Finding the biaxial strain in the (001) plane at which PdPt4 (C2/m) reaches a given volume per atom

At which biaxial strain in the (001) plane does the volume per atom of PdPt4 (C2/m) come to 14.979 Å³, to within 0.009 Å³? We answer this question with EAM calculations in LAMMPS. Runs may be carried out at -1, -0.5, 0, +0.5 and +1 %, and at no other settings.

The calculation at 0 %, our starting point, gives 14.933 Å³. Because stretching a crystal usually gives it more volume, a result that is too low tells us on which side of the current setting to look. The next run uses +0.5 % and yields 14.982 Å³. The result is within the tolerance, so the target of 14.979 Å³ is met and no further runs are needed.